**Computational screening of films that contain selenium by surface energy**

Which of 12 films that contain selenium has a surface energy of 0.520 J/m², within 0.010 J/m²? We calculate surface energy for one candidate at a time, at the MACE-MPA-0+D3(BJ) level with MACE 0.3.16.

For each candidate, the mean nearest-neighbour distance from earlier calculations is shown below.

| candidate | crystal structure | film | mean nearest-neighbour distance (Å) |
|---|---|---|---|
| InCdAgSe3(010) | Cm | 4.3 Å | 2.5701 |
| Hg5SeS4(100) | I-4m2 | 6.3 Å | 2.5393 |
| LiInSe2(010) | Pna2_1 | 17.1 Å | 2.5153 |
| MgSe(001) | rock salt | 16.3 Å | 2.6703 |
| MgCdSe2(11-20) | R3m | 8.5 Å | 2.5547 |
| Na2SeO4(010) | Fddd | 12.9 Å | 1.8579 |
| BaPSe3(010) | P2_1/c | 4.1 Å | 2.4333 |
| Bi2SeO2(101) | I4/mmm | 3.7 Å | 2.3169 |
| CdHgSeS(11-20) | R3m | 8.5 Å | 2.5447 |
| InCuSeS(010) | Cc | 4.1 Å | 2.3430 |
| Cd4Te2SeS(010) | Cm | 8.8 Å | 2.6227 |
| MgHgTeSe(11-20) | R3m | 11.2 Å | 2.6533 |

Among films that contain selenium, a larger mean nearest-neighbour distance has mostly gone with a lower surface energy in earlier results. The choice of candidates follows this trend.

1. We begin with CdHgSeS(11-20), obtaining 0.373 J/m².
2. A smaller mean nearest-neighbour distance is needed, and Bi2SeO2(101) (2.3169 Å) is calculated next, returning 0.622 J/m².
3. Linear estimation from the latest pair suggests a mean nearest-neighbour distance near 2.4102 Å, so BaPSe3(010) (2.4333 Å) is next, yielding 0.526 J/m².

Since this agrees with the target of 0.520 J/m², the search ends with this crystal.